# A target minimum direct gap among films with (100) faces

The question: which of 13 films with (100) faces has a minimum direct gap of 5.75 eV, within 0.10 eV? We calculate the minimum direct gap with PBEsol in the unnamed code, one candidate at a time.

From earlier calculations we already know the mean nearest-neighbour distance of each candidate:

```
candidate        crystal structure                   film  mean nearest-neighbour distance (Å)
Hf2N2O(100)                   C2/m                 17.8 Å                                2.091
Ba2Cu2O3(100)                 C2/m                  6.5 Å                                1.962
SrCu2SiS4(100)               I-42m                 12.3 Å                                2.273
Cd3Hg2SeS4(100)              I-4m2                  4.2 Å                                2.461
ScZrTaO6(100)               P4_2nm                  7.2 Å                                1.954
SiO2(100)                 P4_32_12                  5.0 Å                                1.630
ZrGeO4(100)                   C2/m                 16.9 Å                                1.854
BaAgSeF(100)                P4/nmm                  4.3 Å                                2.560
SrS3(100)                     Aea2                 13.5 Å                                2.294
Al2CuAgTe4(100)              I-42m                 12.1 Å                                2.557
CdAg2SiS4(100)               I-42m                  8.3 Å                                2.244
Zr3S2O4(100)                     –  8 Å, S at the surface                                2.123
AlCu2BS4(100)                  I-4                  7.6 Å                                2.018
```

Among films with (100) faces, a larger mean nearest-neighbour distance mostly goes with a smaller minimum direct gap, according to earlier results. That helps us pick the next candidate.

The first candidate is Cd3Hg2SeS4(100), and its minimum direct gap comes out as 1.45 eV.

Too low, so we move to a smaller mean nearest-neighbour distance and try SiO2(100) (1.630 Å), which gives 5.79 eV.

That matches 5.75 eV within the tolerance, so this crystal is our answer.